## Searching crystals of space group R3m for a given minimum direct gap

Calculations with PBE, run in SIESTA 5.4.2, are made one candidate at a time to find which of 8 crystals of space group R3m reaches a minimum direct gap of 2.06 eV, within 0.07 eV. Below, the volume per atom of each candidate is given as found in earlier calculations.

```
candidate	volume per atom (Å³)
CdHgS2	26.9
SnPb6Te6Se	34.7
BaZnTeSe	30.1
MgCd4S5	25.3
ZnCdTe2	33.6
MgHg4S5	25.7
CaMgSO	16.2
MgZn4S5	21.1
```

Within crystals of space group R3m, those with a larger volume per atom have mostly shown a smaller minimum direct gap in earlier results, and this guides the search.

1. The search begins with CdHgS2. Its minimum direct gap is 0.30 eV.
2. Too low. A smaller volume per atom should help, so CaMgSO (16.2 Å³) comes next and yields 2.09 eV.

This crystal meets the target within the tolerance, which ends the search after two runs.